# Biaxial strain in the (001) plane as a control parameter for the band gap of YMn2O4 (C2/c)

Calculations at the PBE level with Quantum ESPRESSO were used to find the biaxial strain in the (001) plane for which the band gap of YMn2O4 (C2/c) equals 0.61 eV to within 0.02 eV. Runs can be performed only at the settings -1, 0, +1 and +2 %, and no intermediate values are accessible.

A first run at 0 % gave 0.69 eV. The value was too high. To establish the direction of the change, a further run was carried out at +2 %, which gave 0.49 eV. Linear estimation from the last two runs gives approximately +0.8 %. The calculation was therefore performed at +1 %, the nearest setting available, and gave 0.60 eV. This is within the tolerance, and the search was therefore ended.

For reference, the runs discussed above are tabulated below in the order in which they were made.

```
strain (%)  band gap (eV)
0                    0.69
2                    0.49
1                    0.60
```